Which of 11 films that contain selenium has an ionisation energy of 5.3 eV, within 0.1 eV? The ionisation energy is calculated for one candidate at a time, with PBEsol in PySCF 2.15.1. Geometry relaxation was done separately, using PBE. The following table gives the band gap of each candidate. All values come from earlier calculations.

| candidate | crystal structure | film | band gap (eV) |
|---|---|---|---|
| CsRbAu2Se2(010) | – | 11 Å, Rb at the surface | 1.41 |
| La2Se2S(11-20) | P-6m2 | 7.0 Å | 0.54 |
| CdSe(110) | zinc blende | 8.8 Å | 1.33 |
| In2CdSe4(101) | I-42m | 5.3 Å | 1.26 |
| Pb5Se4S(010) | Immm | 12.4 Å | 0.99 |
| Sn2Pb3Se3S2(11-20) | R-3m | 6.4 Å | 0.24 |
| BiSeI(010) | Pnma | 8.4 Å | 1.82 |
| Cs3RbAg2Au6Se6(010) | – | 11 Å, Ag at the surface | 0.92 |
| Cd3Te2Se(010) | Imm2 | 13.8 Å | 1.02 |
| BaAg2SnSe4(001) | I222 | 8.6 Å | 0.87 |
| KSbSe2(001) | P2/c | 6.3 Å | 1.02 |

The search relies on earlier results for films that contain selenium. In these, the ionisation energy is mostly higher where the band gap is larger. Candidate 1 is Cs3RbAg2Au6Se6(010). The calculated ionisation energy is 4.6 eV. The result is below the target. CdSe(110) has a larger band gap (1.33 eV) and is tried next. It gives 5.7 eV. Drawing a straight line through the last two results gives a band gap of about 1.18 eV. In2CdSe4(101), at 1.26 eV, is the nearest candidate left. Its result is 5.9 eV. The rule of thumb fails for In2CdSe4(101). Other factors besides the band gap matter. The search continues. Since the result is above the target, we pick Cd3Te2Se(010) with its smaller band gap of 1.02 eV. That gives 5.3 eV. This is the crystal that was looked for. The search ends here.